We look for a crystal among 9 crystals of space group C2/m whose density is 5.74 g/cm³, within 0.20 g/cm³. The density is calculated with PBE+D3(BJ), using VASP 6.6.1, for one candidate after the other. The following table shows the known mean atomic mass of each candidate.

```
candidate  mean atomic mass (u)
H3C2                       5.41
Sb                       121.76
BC                        11.41
C                         12.01
I                        126.90
Mg2C3                     16.93
InSe                      96.90
WS2                       82.65
NbTe2                    116.04
```

The choice of candidate is guided by earlier results for crystals of space group C2/m, in which a higher mean atomic mass mostly came with a higher density.

We begin with C. Its density comes out as 2.26 g/cm³.

Too low. The next choice is WS2, with a higher mean atomic mass of 82.65 u, and it yields 7.87 g/cm³.

That is too high. Moving to a lower mean atomic mass, we take Mg2C3, whose mean atomic mass is 16.93 u. Its result is 2.64 g/cm³.

After three runs, the search ends without a match. From the results so far and the rule that guided the search, the crystal we are looking for should have a mean atomic mass between 16.93 u and 82.65 u. However, none of the untried candidates falls in that range. The closest result was that of WS2, at 7.87 g/cm³.